Which of 10 crystals that contain chromium has a maximum zone-centre phonon frequency without LO shift of 624 cm⁻¹, within 20 cm⁻¹? The maximum zone-centre phonon frequency without LO shift is calculated for one candidate at a time, with PET-OMat-S in UPET. From earlier calculations, we already have the volume per atom for each candidate:

| candidate | volume per atom (Å³) |
|---|---|
| KLaCr2O6 (P4/mmm) | 11.7 |
| Sr2CrFeSe6 (Fm-3m) | 24.1 |
| Cr3PO7 (R3m) | 12.0 |
| VCr3N4 (Pmmm) | 8.8 |
| CrW3CN3 (Pm) | 10.0 |
| Cr4GaSiC2 (P-6m2) | 10.9 |
| CrFeTe2 (Imm2) | 21.0 |
| CrSnS4 (Cmmm) | 20.8 |
| Ta2CrCN2 (P-6m2) | 10.3 |
| TaV2CrC4 (C2/m) | 9.6 |

Earlier results for crystals that contain chromium show a trend. Those with a larger volume per atom mostly have a lower maximum zone-centre phonon frequency without LO shift. This guides the choice.

1. For Ta2CrCN2, the first candidate, the calculation gives 704 cm⁻¹.
2. The value is above the target. Next is KLaCr2O6, with a larger volume per atom of 11.7 Å³. It gives 512 cm⁻¹.
3. Next comes a linear estimate: a volume per atom of about 10.9 Å³. That points to Cr4GaSiC2, whose volume per atom is 10.9 Å³. It gives 655 cm⁻¹.

After three runs, no match has turned up. The guiding rule, together with these results, places the wanted volume per atom between 10.9 Å³ and 11.7 Å³. No candidate left to try lies inside that window. Of all the crystals computed, Cr4GaSiC2 came nearest, with 655 cm⁻¹.